**Setting the volume per atom of MnFeNi6 (P4/mmm) by varying the biaxial strain in the (001) plane**

Which biaxial strain in the (001) plane gives MnFeNi6 (P4/mmm) a volume per atom of 10.630 Å³, within 0.020 Å³? We address this with PBEsol calculations in VASP. Calculations are available only at -3, -2, -1 and 0 %.

The initial setting is 0 %. It yields 10.720 Å³.

The result to date is too high. The next step follows from the fact that stretching a crystal usually gives it more volume. Setting -1 % gives 10.621 Å³.

The target, 10.630 Å³, is thus met within the tolerance. In total the search took two runs.

By interpolation, the setting for exactly 10.630 Å³ is about -0.91 %.